Our target is a mean nearest-neighbour distance of 2.354 Å for Ni4SiGe (Pmmn), within 0.001 Å. We vary the strain along [010] under uniaxial stress and calculate each setting with PBE in VASP. The answer has to come from a fixed set of settings, because runs are possible only at -1.6, -0.8, 0, +0.8 and +1.6 %.

We begin at 0 %, which gives 2.358 Å. The value so far is too high. Since stretching a crystal usually moves its atoms apart, we move to −1.6 %, which gives 2.350 Å. The last two runs, joined by a straight line, put the target at about −0.80 %. We take −0.8 % as the nearest setting and find 2.354 Å. We are now within the tolerance, so no further run is needed. The search takes three runs in total.